InP (zinc blende): setting the density by strain along [110] under uniaxial stress

For InP (zinc blende), the question is which strain along [110] under uniaxial stress gives a density of 4.598 g/cm³, to within 0.005 g/cm³. It is answered with TPSS calculations in VASP. Calculations are restricted to -2.4, -1.2, 0, +1.2 and +2.4 %, with no values in between.

The first run, at +1.2 %, gives 4.579 g/cm³. So far the value is too low. It is known that stretching a crystal usually lowers its density. Accordingly, -1.2 % is tried next and gives 4.629 g/cm³.

From the last two runs, a linear estimate places the target at roughly +0.3 %. The run at 0 %, the nearest setting, yields 4.595 g/cm³. This is within the tolerance, so the search ends.

The complete set of runs, listed in the order performed, is as follows.

| strain (%) | density (g/cm³) |
|---|---|
| 1.2 | 4.579 |
| -1.2 | 4.629 |
| 0 | 4.595 |